Locating the strain along [001] under uniaxial stress at which SrTe (rock salt) reaches a target band gap

At which strain along [001] under uniaxial stress does the band gap of SrTe (rock salt) reach 1.477 eV, within 0.006 eV? This is answered with LDA calculations in Elk. Structures: relaxed with PBEsol prior to these calculations. Runs are available only at -3, -2, -1 and 0 %.

Starting at 0 %, the calculation gives 1.551 eV. Run one sat at the edge of the available settings and came out too high. With one side left to search, −1 % is next. Result: 1.517 eV.

The last two runs, joined by a straight line, put the target near −2.2 %. The run at −2 %, the closest setting available, gives 1.479 eV. The target is 1.477 eV, and this result is within tolerance. The search ends after three runs.